The goal is a density of states near the Fermi level of 0.368 states/eV per atom, to within 0.020 states/eV per atom, among 9 crystals of space group P4/mmm. Candidates are calculated one after another with r2SCAN+SOC in the unnamed code. Structures were relaxed beforehand with r2SCAN. The table gives the known mean atomic mass of every candidate.

\begin{tabular}{lr}
\hline
candidate & mean atomic mass (u) \\
\hline
TaAl5Rh4 & 72.8 \\
Ta3WMo2 & 153.1 \\
ZrTiN2 & 41.8 \\
KLaNb2O6 & 46.0 \\
ZrAg5 & 105.1 \\
Ti5Ru4W & 82.7 \\
TaNb4Mo5 & 103.2 \\
NbIr & 142.6 \\
Nb5Co4W & 88.4 \\
\hline
\end{tabular}

Earlier results for crystals of space group P4/mmm show that those with a higher mean atomic mass mostly have a higher density of states near the Fermi level. This guides the choice of candidates.

TaNb4Mo5 comes first and gives 0.622 states/eV per atom.

The result is above the target. We move to a lower mean atomic mass and take TaAl5Rh4 (72.8 u), which gives 0.292 states/eV per atom.

Linear estimate: mean atomic mass ≈ 79.8 u. Closest remaining candidate: Ti5Ru4W, at 82.7 u. Result: 0.421 states/eV per atom.

No crystal was found. Judging by the results and the search rule, the mean atomic mass should lie between 72.8 u and 82.7 u, yet every remaining candidate falls outside this interval. Closest was Ti5Ru4W, with 0.421 states/eV per atom.